The aim is to find the pressure at which the mean nearest-neighbour distance of Pt3Sn (Cu3Au type) reaches 2.846 Å, within 0.002 Å. This is determined by calculations with r2SCAN in the unnamed plane-wave code. Runs can be carried out at 0, 2, 4 and 8 GPa only.

Starting at 4 GPa, the value obtained is 2.830 Å.

With the value too low, the relation that pressure usually brings the atoms closer together determines the side on which to continue. The run at 0 GPa returns 2.846 Å.

This is sufficiently close to 2.846 Å, and the search concludes at this point.